Picking one of the crystals that contain cadmium by its minimum direct gap

We look for a minimum direct gap of 0.53 eV, within 0.09 eV, among 12 crystals that contain cadmium. The minimum direct gap is calculated with r2SCAN in VASP 6.6.1, one candidate at a time. The table below lists the volume per atom for every candidate, taken from earlier calculations.

```
candidate	volume per atom (Å³)
MgCdO2 (P4/mmm)	11.6
Zn4CdO5 (R3m)	12.7
ZnAl4CdSe8 (C2)	25.1
Cd3Hg3SeS5 (P3m1)	26.4
ZnCdSeS (Pmc2_1)	23.9
RbCdCO3F (P-6m2)	14.7
Zn3Cd2HgS6 (P3m1)	22.5
ZnCdGe4O10 (Amm2)	11.3
Cd3HgSe2S2 (Pmm2)	27.3
Cd5HgSeS5 (Cm)	26.1
Cd4TeSe2S (P3m1)	29.5
AlCd2AgTe4 (I-42m)	32.9
```

We can lean on earlier results for crystals that contain cadmium. In those, crystals with a larger volume per atom mostly had a smaller minimum direct gap. The choice follows this trend.

Our first calculation is for MgCdO2. It gives 2.72 eV. We are above the target. So we look for a larger volume per atom. Cd4TeSe2S, at 29.5 Å³, gives 0.47 eV. It meets the target within the tolerance. We have found our crystal.